I searched for the biaxial strain in the (001) plane at which the in-plane stress of DyPtBi (half-Heusler) comes to −1.596 GPa, with a tolerance of 0.100 GPa, running PET-OMat-S in UPET 0.3.1. Keep in mind that I can only compute at -1, -0.5, +0.5 and +1 %.

First I tried +0.5 %. That gives 0.703 GPa. At this point the value is too high. Since more stretching needs more tensile stress, I moved to −1 %, which gave −1.541 GPa. That meets the target within the tolerance, after two runs.